A target electron affinity of 4.105 eV for Cd4SeS3 (Cm), within 0.030 eV, is approached by varying the thickness of a film with (010) faces, with each run computed using PBE in GPAW. Only the settings 4.2, 6.4, 8.5 and 10.6 Å were accessible to the calculations.

The first run, at 10.6 Å, gives 4.362 eV.

The value from the first run at an extreme setting was found to be too high, which left settings on one side only. 6.4 Å was taken next and gave 4.099 eV.

This result is within the tolerance, so the search was concluded.